# Which of the elemental crystals has the wanted Debye temperature

We are looking for a crystal among 10 elemental crystals whose Debye temperature is 341.5 K, give or take 20.0 K. Each candidate is calculated separately with PBEsol in SIESTA 5.4.2. For each candidate, the mean nearest-neighbour distance is known from previous calculations:

| candidate | structure | mean nearest-neighbour distance (Å) |
|---|---|---|
| Si | Ia-3 | 2.349 |
| Sn | P6_3/mmc | 2.838 |
| Sn | diamond | 2.843 |
| Mg | fcc | 3.170 |
| Si | I4/mmm | 2.352 |
| Au | P6_3/mmc | 2.893 |
| Cr | bcc | 2.439 |
| Ge | Ia-3 | 2.474 |
| Ag | P6_3/mmc | 2.875 |
| Hf | hcp | 3.091 |

Earlier results for elemental crystals show that those with a larger mean nearest-neighbour distance mostly have a lower Debye temperature. We use this to guide the choice.

The first candidate is Cr, and its Debye temperature comes out as 652.8 K. Since the result is too high, the next candidate should have a larger mean nearest-neighbour distance. We take Au (2.893 Å) and get 164.7 K. The value is below the target, so we go to a smaller mean nearest-neighbour distance. Ge, with 2.474 Å, gives 312.4 K. The search stops here with no hit. Judging from the results and the selection rule, the mean nearest-neighbour distance of the wanted crystal should lie between 2.439 Å and 2.474 Å, and no candidate left on the list has a mean nearest-neighbour distance in that window. For reference, the nearest value came from Ge: 312.4 K.